# Setting the mean nearest-neighbour distance of GaIn3Te2Se2 (F222) by adjustment of pressure

Calculations with PET-OMat-S in UPET 0.3.1 are used to find the pressure that brings the mean nearest-neighbour distance of GaIn3Te2Se2 (F222) to 2.9095 Å within 0.0030 Å. Calculations are available only at the following settings: 0, 1.5, 3 and 4.5 GPa.

The search begins at 4.5 GPa, which gives 2.8442 Å.
At this stage the result is too low. It is known that pressure usually brings the atoms closer together. The search therefore moves to 1.5 GPa, where the value is 2.8826 Å.
Using a linear estimate from the last two runs, the target lies at about −0.6 GPa. The nearest available setting, 0 GPa, gives 2.9112 Å.
This is within the tolerance of the target, and the search ends.